Films that contain gallium: screening for a given band gap

Goal: find which of 13 films that contain gallium comes to a band gap of 2.037 eV, within 0.080 eV. I ran PBEsol in VASP, one candidate after another. The table below gives the mean nearest-neighbour distance of each candidate, taken from earlier calculations.

| candidate | crystal structure | film | mean nearest-neighbour distance (Å) |
|---|---|---|---|
| Ga3AsP2(110) | Cmc2_1 | 7.6 Å | 2.334 |
| AlGa2N3(100) | Cmc2_1 | 14.2 Å | 1.887 |
| Ga5As3P2(010) | Cm | 3.9 Å | 2.337 |
| Ga3SbAsP(010) | Cm | 4.1 Å | 2.372 |
| AlGa3As2P2(11-20) | R3m | 5.9 Å | 2.378 |
| AlGaInP3(010) | Cm | 7.9 Å | 2.367 |
| Al2GaN3(11-20) | P3m1 | 4.7 Å | 1.831 |
| Al3GaSb3P(010) | Cm | 10.6 Å | 2.502 |
| GaAlSb2(11-20) | P3m1 | 6.5 Å | 2.642 |
| Li2GaPTe(110) | – | 10 Å, Li at the surface | 2.511 |
| Al2GaSb3(11-20) | P3m1 | 8.7 Å | 2.652 |
| AlGa2As2P(100) | I-4m2 | 7.9 Å | 2.389 |
| LiGaCuPTe(110) | – | 10 Å, Cu at the surface | 2.441 |

For films that contain gallium, earlier results point to a pattern: a larger mean nearest-neighbour distance usually comes with a smaller band gap. That is what I went by here.

I started with Ga3SbAsP(010), which gives 1.402 eV. Since the result is below the target, I picked Ga3AsP2(110), with a smaller mean nearest-neighbour distance of 2.334 Å. Its result is 1.587 eV. Below the target, so I went to a smaller mean nearest-neighbour distance. AlGa2N3(100) (1.887 Å) gives 2.359 eV. After three runs, the search ends without a match. Going by the results so far and the rule I used to pick candidates, the crystal I am after should have a mean nearest-neighbour distance between 1.887 Å and 2.334 Å, but none of the untried candidates falls in that range. The closest I got was AlGa2N3(100), at 2.359 eV.